Which of 8 crystals that contain zirconium has a band gap of 2.876 eV, within 0.200 eV? The band gap is calculated one candidate at a time with r2SCAN in VASP.

The mean nearest-neighbour distance of each candidate is known from earlier calculations:

```
candidate,structure,mean nearest-neighbour distance (Å)
CaZrO3,I4/mcm,2.16
ZrPd12Si3Ge2,P-6,2.50
ZrMo3C2N2,P-3m1,2.19
Zr2Ta5NbSi4,Cmm2,2.63
ZrTiTa2N4,Pmm2,2.18
ZrSi3O8,Fmm2,1.64
ZrIr2MoSi2,Pmc2_1,2.49
ZrHfPb2O6,Imm2,2.10
```

Earlier data on crystals that contain zirconium show a trend. A larger mean nearest-neighbour distance mostly comes with a smaller band gap. A first calculation on CaZrO3 gives 4.289 eV. To bring the value down, a crystal with a larger mean nearest-neighbour distance is chosen. This is ZrIr2MoSi2 (2.49 Å), which gives 0.000 eV. A linear estimate from the last two results gives a mean nearest-neighbour distance of about 2.27 Å. The closest remaining candidate is ZrMo3C2N2 (2.19 Å), which gives 0.000 eV. To bring the value up, a crystal with a smaller mean nearest-neighbour distance is chosen. This is ZrTiTa2N4 (2.18 Å), which gives 0.000 eV. The search ends without a match. Based on the results so far and the search rule, the wanted crystal should have a mean nearest-neighbour distance between 2.16 Å and 2.18 Å. No untried candidate falls in that range. The closest result was for CaZrO3, at 4.289 eV.